# Pressure as a means of setting the mean nearest-neighbour distance of CuSn (NiAs type)

Calculations with PBEsol, run in GPAW, are used to locate the pressure at which the mean nearest-neighbour distance of CuSn (NiAs type) comes to 2.5635 Å, with a tolerance of 0.0030 Å. Calculations are available at 0, 3, 6 and 9 GPa and at no other settings.

A first calculation is made at 0 GPa and returns 2.5895 Å. So far the result is too high. It is known that pressure usually brings the atoms closer together, and this points the search toward 6 GPa. The value there is 2.5420 Å. Fitting a straight line to the last two runs gives an estimate of about 3.3 GPa for the target. With 3 GPa as the nearest available setting, the result is 2.5638 Å. Here the result agrees with the target of 2.5635 Å to within the tolerance, and the search closes after three runs.